Our question: at what biaxial strain in the (001) plane does the mean nearest-neighbour distance of Ti4VCrC4 (C2/m) reach 2.0247 Å, within 0.0010 Å? We answer it with LDA calculations in the unnamed plane-wave code. The answer must come from the settings we can actually run. Those are -3.6, -2.4, -1.2 and 0 %, and only those.

The first run is at 0 %. It gives 2.0390 Å. So far the value is too high. Since stretching a crystal usually moves its atoms apart, the search moves to -2.4 %. That run gives 2.0246 Å. That is within the tolerance, so the search ends.